The question here is which of 10 crystals that contain barium has an effective electron mass of 0.505 mₑ, within 0.020 mₑ. We calculate the effective electron mass for one candidate at a time, using PBEsol in VASP. We start from results that are already available. Earlier calculations give the following values of minimum direct gap for the candidates.

```
candidate,minimum direct gap (eV)
Ba2CdHgSe4 (Pmn2_1),1.0
BaSrZrHfO6 (R-3m),3.4
BaTi2O5 (C2),2.6
BaHfIn2O6 (P4/mmm),1.7
Ba3HfTi2O9 (Cmm2),2.4
BaBiAsO6 (P312),1.8
BaZr2SnO6 (Amm2),3.4
Ba2TeO5 (C2/c),2.4
BaHf2SnO6 (Pmm2),3.2
BaSr2Cl6 (P-6),4.4
```

Among crystals that contain barium, a larger minimum direct gap mostly goes with a larger effective electron mass, according to earlier results. This guided which candidate to try next.

1. The search begins with BaBiAsO6. Its effective electron mass is 0.470 mₑ.
2. Too low, so we move to a larger minimum direct gap. The candidate Ba2TeO5 has 2.4 eV and gives 0.505 mₑ.

This is within the tolerance of the target value, so this crystal is the one we wanted and no further candidates need to be checked.